The goal is a minimum direct gap of 2.31 eV for WMoO6 (P2_1/m), within 0.02 eV. We look for the strain along [010] under uniaxial stress that gives it. The runs use rev-vdW-DF2 in Quantum ESPRESSO 7.5. The catch is that runs exist for -2.4, -1.6, -0.8 and 0 % and for nothing in between.

The search begins at 0 %, which gives 1.98 eV. At the extreme setting used first, the computed value is too low. The remaining settings lie on a single side, and -0.8 % is taken next. It gives 2.08 eV. A linear estimate from the last two points puts the target near -2.64 %. We run at -2.4 %, the closest available setting. That gives 2.32 eV. This is close enough to 2.31 eV. We are done, after three runs.

Here are all the runs from above, in the order they were made.

| strain (%) | minimum direct gap (eV) |
|---|---|
| 0 | 1.98 |
| -0.8 | 2.08 |
| -2.4 | 2.32 |